Using MACE-MPA-0 in MACE, we look for the biaxial strain in the (100) plane that brings the mean nearest-neighbour distance of TiTaGe2 (Pmm2) to 2.6861 Å, within 0.0020 Å. We're limited here, because the only settings available for a run are -2, -1, 0, +1 and +2 %.

Our opening run at 0 % yields 2.6951 Å. What we have so far is too high. Physics helps here: stretching a crystal usually moves its atoms apart. Following that, the next setting is -2 %, and it gives 2.6785 Å. Drawing a straight line through the last two points puts the target near -1.1 %, so we go to -1 %, the closest available setting, and get 2.6869 Å. That is within the tolerance of the target, so the search stops here.

Here are all of those runs again, listed in the order we did them.

```
strain (%)  mean nearest-neighbour distance (Å)
0                                        2.6951
-2                                       2.6785
-1                                       2.6869
```